**A target elastic constant C11 among crystals with the cubic perovskite structure**

Among 10 crystals with the cubic perovskite structure, a crystal with an elastic constant C11 of 118 GPa within 10 GPa is sought. The elastic constant C11 is calculated for one candidate at a time, with SevenNet-0+D3(BJ) in SevenNet.

Earlier calculations give the volume per atom of every candidate, as listed in the following table.

```
candidate,volume per atom (Å³)
BaLiH3,12.30
KTaO3,12.89
CsSnI3,46.71
BaHfS3,24.48
BaLiF3,12.99
CsSrI3,51.60
CsBaI3,57.36
BaLiCl3,22.98
YAlO3,10.06
CsPbI3,50.04
```

A trend is known from earlier results for crystals with the cubic perovskite structure: a larger volume per atom mostly goes with a lower elastic constant C11. It is applied here to guide the choice. Calculation of the first candidate, BaLiCl3, yields 68 GPa. With the result too low, BaLiF3 is calculated next, as its volume per atom of 12.99 Å³ is smaller. The value obtained is 119 GPa. The crystal sought is thereby found, and no further candidates are examined.